Setting the volume per atom of WS2 (R3m) by adjusting the pressure

Problem: find the pressure for which the volume per atom of WS2 (R3m) is 16.784 Å³, within 0.020 Å³. Method: calculations with GFN1-xTB, carried out in tblite. We are restricted to runs at 0, 0.5, 1 and 1.5 GPa.

The search begins with a run at 1 GPa, which gives 16.667 Å³. It is known that pressure lowers the volume per atom. Since the value so far is too low, this points the search toward 0 GPa, and that setting gives 16.950 Å³. A linear estimate based on the last two runs gives about 0.59 GPa. Running at the nearest setting, 0.5 GPa, yields 16.795 Å³. The search is therefore complete after three runs, with the result within the tolerance.